The biaxial strain in the (100) plane at which the mean nearest-neighbour distance of ZrHf6TaN8 (Fmm2) comes to 2.2347 Å, within 0.0010 Å, is sought. Calculations were performed with PBEsol in VASP 6.6.1. No settings other than 0, +1, +2 and +3 % were considered in the calculations.

The value obtained in the first run, at 0 %, is 2.2262 Å.

The next run used +1 %, which gave 2.2353 Å. This setting was chosen on the side indicated by physics, since stretching a crystal usually moves its atoms apart and the preceding value was too low. The target of 2.2347 Å is met at +1 %, with 2.2353 Å, after two runs.